Which of 13 crystals that contain tantalum has a transverse speed of sound of 3.08 km/s within 0.07 km/s? Transverse speed of sound is calculated one candidate at a time with PET-MAD-S 1.6 in UPET 0.3.1.

Known mean atomic mass of each candidate:

```
candidate   structure  mean atomic mass (u)
Ta6NbC7          R-3m                  90.2
TaNbSbAs           Cm                 117.6
Ta2Nb2As3P         P1                 100.4
Ta3NbRu4       I4/mmm                 130.0
TaNb3Si3Ge         Pm                  77.1
TaMo3N4          P2/m                  65.6
Ti2TaNbSi8         Pm                  49.5
ZrTa3Si4           Pm                  93.3
TaNbP2             Pc                  84.0
Ta4NbP5         P-6m2                  97.2
TaAs           I4_1md                 127.9
ZrHfTaSi           Pm                 119.7
SrTaNO2        Pmc2_1                  62.9
```

The search is guided by earlier results for crystals that contain tantalum: where the mean atomic mass is higher, the transverse speed of sound is mostly lower.

1. The first candidate, TaNbSbAs, gives 2.80 km/s.
2. Below the target, so a lower mean atomic mass is tried next. Ta2Nb2As3P, at 100.4 u, gives 3.12 km/s.

Done after two runs: Ta2Nb2As3P reaches 3.12 km/s.